**Selecting among crystals that contain vanadium by maximum zone-centre phonon frequency without LO shift**

Among 8 crystals that contain vanadium, the one with a maximum zone-centre phonon frequency without LO shift of 614.3 cm⁻¹, within 10.0 cm⁻¹, was sought by calculating one candidate after another with SevenNet-l3i5 in SevenNet 0.13.0. Earlier calculations give the mean nearest-neighbour distance of every candidate, and these values are collected in the following table.

| candidate | mean nearest-neighbour distance (Å) |
|---|---|
| VGa3 (Pm-3n) | 2.588 |
| VFeSb (half-Heusler) | 2.506 |
| VMoC (R3m) | 2.052 |
| VCo3Si4 (R3) | 2.331 |
| Li2NbVS6 (R-3) | 2.385 |
| VRuO4 (Cmmm) | 1.951 |
| Ti2VCN2 (P3m1) | 2.103 |
| ZrVC (R3m) | 2.103 |

The choice of candidates was guided by a trend seen earlier for crystals that contain vanadium: where the mean nearest-neighbour distance is larger, the maximum zone-centre phonon frequency without LO shift is mostly lower.

The first candidate is ZrVC, whose maximum zone-centre phonon frequency without LO shift comes out as 602.9 cm⁻¹. The value is too low, which points to a crystal with a smaller mean nearest-neighbour distance, and VMoC, whose mean nearest-neighbour distance is 2.052 Å, yields 611.9 cm⁻¹. This crystal meets the target within the tolerance and ends the search.